## Searching crystals that contain rubidium for a given elastic constant C44

The candidates are 9 crystals that contain rubidium. The goal is an elastic constant C44 of 132.25 GPa, within 4.00 GPa. Each candidate is calculated separately with MACE-MPA-0 in MACE 0.3.16.

Earlier calculations give the volume per atom for every candidate. They are listed below.

```
candidate         structure  volume per atom (Å³)
RbLi2Sb             Heusler                  25.0
RbLiNb2O6                R3                  17.0
Rb4HfSe4              P-43m                  37.5
RbAsO3     cubic perovskite                  12.1
RbKSn2O3               R-3m                  24.5
Rb2SnBr6              Fm-3m                  37.4
RbLaGe2O6            P4/mmm                  11.8
Rb2TaNbO6            P4/mmm                  13.7
RbH               rock salt                  26.9
```

Earlier results cover crystals that contain rubidium. They show that a larger volume per atom mostly comes with a lower elastic constant C44. The workflow uses this to pick candidates. The search starts with Rb2TaNbO6. The result is 102.18 GPa. The target is higher than this result. The next choice is RbLaGe2O6, whose volume per atom is smaller, at 11.8 Å³. It gives 133.17 GPa. The sought crystal has been found. No further candidates are checked.